The target is a minimum direct gap of 0.33 eV, within 0.07 eV. The candidates are 15 crystals that contain phosphorus. Each run uses PBEsol+D3 in SIESTA on one candidate.

For each candidate, the volume per atom is already known from previous calculations. The table collects these values.

```
candidate    structure  volume per atom (Å³)
Ga3AsP2           Imm2                20.977
AlGa4As4P           Cm                22.263
Al2InAsP2        I-4m2                22.818
BPO4               I-4                 9.938
Ga5Sb4P            I-4                26.546
In3AsP2           Imm2                26.299
Al3In2As3P2        R3m                23.867
AlGa3P4          P-4m2                20.227
In5As2P3           R3m                26.499
CdP2            Pna2_1                22.156
In2AsP           P-4m2                26.628
GaAlP2              Cm                20.322
Al2PN               Cm                14.720
Al2Ga3P5           R3m                20.267
AlInAsP            R3m                23.983
```

Among crystals that contain phosphorus, a larger volume per atom mostly goes with a smaller minimum direct gap. The search uses this to pick candidates. In5As2P3 is calculated first. It gives 0.18 eV. This result is too low. A crystal with a smaller volume per atom is therefore next. This is In3AsP2, with a volume per atom of 26.299 Å³. It gives 0.36 eV. The target of 0.33 eV is reached within the tolerance. This crystal is the answer, found after two runs.